At which biaxial strain in the (010) plane does the in-plane stress of Zr3HfC4 (C2/m) reach 9.907 GPa, within 1.000 GPa? To answer this I ran calculations with PBE in VASP. Please keep in mind that the runs are restricted to -3, -1.5, +1.5 and +3 %.

A first run at -3 % gave a value of -16.700 GPa.

With the result too low, I relied on the fact that more stretching needs more tensile stress. That points towards -1.5 %, which gave -7.920 GPa.

A linear estimate based on the last two runs gives about +1.5 %, so I took the nearest available setting, +1.5 %. It gave 7.114 GPa.

This was a step in the right direction but not a sufficient one, so I went on to +3 %. It gave 13.424 GPa.

The search ends without a suitable setting. Between the neighbouring settings +1.5 % and +3 %, the results enclose 9.907 GPa, yet both fall outside the tolerance. The nearest is +1.5 %, at 7.114 GPa, and linear interpolation places the target at roughly +2.2 %.